Which strain along [100] under uniaxial stress gives As2S3 (P-1) the band gap we want?

At which strain along [100] under uniaxial stress does the band gap of As2S3 (P-1) reach 1.59 eV, within 0.01 eV? I answer this with PBE+D3(BJ) calculations in GPAW 26.7.0. Runs are available at -2.25, -1.5, -0.75 and 0 % and at no other setting.

Starting at -0.75 %, I obtain 1.55 eV.

Since the result is too low and one run shows no direction, I add a run at 0 %. It gives 1.53 eV.

By a straight line through the two most recent points, the target lies at about -2.25 %. At -2.25 %, the closest setting I can use, I get 1.65 eV.

The target lies between the results at -2.25 % and -0.75 %, so I try -1.5 %, which lies between them. It gives 1.59 eV.

This is within the tolerance of the target, so I stop here after four runs.